Which of 11 crystals that contain nitrogen had a Debye temperature of 469.94 K, to within 20.00 K, was determined by calculating one candidate at a time with PBEsol in VASP.

The known values of mean atomic mass for the candidates were:

```json
[
  {"candidate": "AlBN2 (P3m1)", "mean atomic mass (u)": 16.45},
  {"candidate": "LaMgNO (P4/mmm)", "mean atomic mass (u)": 48.31},
  {"candidate": "Zr3Sn3N8 (R-3m)", "mean atomic mass (u)": 52.99},
  {"candidate": "Sc3InN4 (Pmmm)", "mean atomic mass (u)": 38.21},
  {"candidate": "Al2InB3N6 (P31m)", "mean atomic mass (u)": 23.77},
  {"candidate": "Cr3GaN (Pm-3m)", "mean atomic mass (u)": 47.94},
  {"candidate": "Li3N (P6_3/mmc)", "mean atomic mass (u)": 8.71},
  {"candidate": "Ca2BrN (R-3m)", "mean atomic mass (u)": 43.52},
  {"candidate": "Ga3BN4 (P-43m)", "mean atomic mass (u)": 34.50},
  {"candidate": "KN3 (R-3m)", "mean atomic mass (u)": 20.28},
  {"candidate": "BaSrNF (R3m)", "mean atomic mass (u)": 64.49}
]
```

For crystals that contain nitrogen, earlier results showed that the Debye temperature was mostly lower where the mean atomic mass was higher. The search made use of this. Calculation began with AlBN2, whose Debye temperature came out at 1070.61 K. The result exceeded the target, and Zr3Sn3N8, whose mean atomic mass was 52.99 u, was chosen for its higher mean atomic mass. It gave 476.35 K. This crystal met the tolerance, and the search stopped after two runs.